The task: find the strain along [0001] under uniaxial stress at which Ge3N4 (P31c) has a mean nearest-neighbour distance of 1.844 Å, give or take 0.001 Å. Calculations with PET-OMat-S+D3(BJ), run in UPET, will answer it. You cannot pick any value you like here. Runs are possible at -1, 0, +1 and +2 %, and at no other settings.

Our first try is at +2 %, and it gives 1.846 Å.

So far the value is too high. Since stretching a crystal usually moves its atoms apart, the next setting should lie on the side this points to, so we try +1 %. It gives 1.844 Å. Here the result matches the target of 1.844 Å within the tolerance, and the search ends.